### Target mean nearest-neighbour distance of BaZrO3 (cubic perovskite): scan over strain along [001] under uniaxial stress

The mean nearest-neighbour distance of BaZrO3 (cubic perovskite) was to be brought to 2.2636 Å, within 0.0002 Å, by choice of the strain along [001] under uniaxial stress. The runs used PBEsol in the unnamed code. No runs were possible between or beyond the listed settings, which were -2, -1, 0, +1 and +2 %.

A first run at +1 % gave 2.2640 Å. Because stretching a crystal usually moves its atoms apart and the value so far was too high, the setting 0 % was tried next. It gave 2.2635 Å.

With this the target was reached within the tolerance. The search took two runs in total. Interpolation between the runs put the exact value of 2.2636 Å at about +0.20 %.